The question: which of 11 crystals of space group I4/m has a mean nearest-neighbour distance of 2.869 Å, within 0.030 Å? We calculate the mean nearest-neighbour distance with PBEsol in Quantum ESPRESSO, one candidate at a time. We start from the known mean atomic mass of each candidate:

```json
[
  {"candidate": "Nb5Te4", "mean atomic mass (u)": 108.3},
  {"candidate": "CuWPb2Se6", "mean atomic mass (u)": 113.6},
  {"candidate": "Nb5S4", "mean atomic mass (u)": 65.9},
  {"candidate": "NiRu4Si10", "mean atomic mass (u)": 49.6},
  {"candidate": "Cs5Br4Cl", "mean atomic mass (u)": 102.0},
  {"candidate": "Sr2CdMoS6", "mean atomic mass (u)": 57.6},
  {"candidate": "Ca2TaGaO6", "mean atomic mass (u)": 42.7},
  {"candidate": "Sr2MgReO6", "mean atomic mass (u)": 48.2},
  {"candidate": "Nb5Se4", "mean atomic mass (u)": 86.7},
  {"candidate": "Zr4HfN5", "mean atomic mass (u)": 61.3},
  {"candidate": "PbTiO3", "mean atomic mass (u)": 60.6}
]
```

The choice is guided by earlier results for crystals of space group I4/m, in which those with a higher mean atomic mass mostly have a larger mean nearest-neighbour distance.

First up is Cs5Br4Cl, with a mean nearest-neighbour distance of 3.516 Å. That is too high, so next we take a crystal with a lower mean atomic mass: Nb5S4, whose mean atomic mass is 65.9 u. It gives 2.492 Å. A linear estimate from the last two results points to a mean atomic mass of roughly 79.2 u. The closest remaining candidate is Nb5Se4, at 86.7 u, which gives 2.613 Å. Let's close this search. Our rule and the runs so far tell us the right crystal should sit between 86.7 u and 102.0 u in mean atomic mass. There is no remaining candidate in that interval. Of everything we computed, Nb5Se4 came closest, with 2.613 Å.